Tuning the mean nearest-neighbour distance of Ga3AlN4 (Pm) through the share of N replaced by As

This section searches for the share of N replaced by As at which Ga3AlN4 (Pm) has a mean nearest-neighbour distance of 2.007 Å, within 0.030 Å. The runs use PET-OMAD-S in UPET 0.3.1. The data set covers 0, 25, 50, 75 and 100 % and no intermediate settings.

The search opens with a run at 50 %, which gives 2.075 Å. The value is above the target. With only one run, the direction is not yet known, so 0 % is tried next and gives 1.919 Å.

The last two runs, joined by a straight line, point to about 28 %. The nearest setting available is 25 %, and it gives 1.996 Å. Since this lies within the tolerance of the target, no further runs are needed.

All runs from the description above are collected here in the order of execution.

```
share replaced (%),mean nearest-neighbour distance (Å)
50,2.075
0,1.919
25,1.996
```